Screening crystals of space group C2/c for a chosen formation energy

A formation energy of −2.6535 eV/atom, within 0.1000 eV/atom, is sought among 14 crystals of space group C2/c, calculating the candidates one by one with r2SCAN in VASP. For each candidate the mean nearest-neighbour distance is known from earlier calculations and appears in the following table.

```
candidate   mean nearest-neighbour distance (Å)
Sc2Al2InN5                                2.097
Ca2InPd2                                  2.840
Li7VAs4                                   2.483
YTaO4                                     1.965
YTaSe4                                    2.565
Sc3GaN4                                   2.192
TaNb3N4                                   2.200
YTaS4                                     2.431
Sr2MnO3                                   2.158
Mg2SeS                                    2.620
Ti3CN2                                    2.118
SrCa2Te3                                  3.208
LuAlSi2O7                                 1.695
MgSi2SnO6                                 1.734
```

The choice is guided by earlier results for crystals of space group C2/c, in which the formation energy is mostly higher where the mean nearest-neighbour distance is larger.

1. Starting with Mg2SeS, the result is −1.5603 eV/atom.
2. Since the result lies above the target, the next candidate should have a smaller mean nearest-neighbour distance. The choice is Sc2Al2InN5 (2.097 Å), giving −1.3424 eV/atom.
3. Against expectation from the mean nearest-neighbour distance, the result for Sc2Al2InN5 lies further from the target. Further candidates follow. Since the result is too high, LuAlSi2O7 is taken next, with its smaller mean nearest-neighbour distance of 1.695 Å. It gives −3.2462 eV/atom.
4. A straight line through the last two results puts the target at a mean nearest-neighbour distance of about 1.820 Å. Of the crystals left, MgSi2SnO6 comes nearest, at 1.734 Å, and gives −2.6946 eV/atom.

This is the crystal in question, and no further candidates need be examined.